## Search over biaxial strain in its plane for a target electron affinity in WMo2S6 (single layer)

At which biaxial strain in its plane does the electron affinity of WMo2S6 (single layer) come to 4.416 eV, within 0.040 eV? Calculations with PBE in CP2K are used to answer this. Only the settings 0, +1.2, +2.4 and +3.6 % were available for the runs.

The search begins at +1.2 %, with a result of 4.485 eV.

This is too high, and one run does not show which way to go, so a second run is made at 0 %. It gives 4.295 eV.

Since the target of 4.416 eV falls between the results for 0 % and +1.2 %, and no setting lies between these two, no run can meet the tolerance. Setting +1.2 % gives the closest value, 4.485 eV. Interpolating linearly, the target would be reached at about +0.8 %.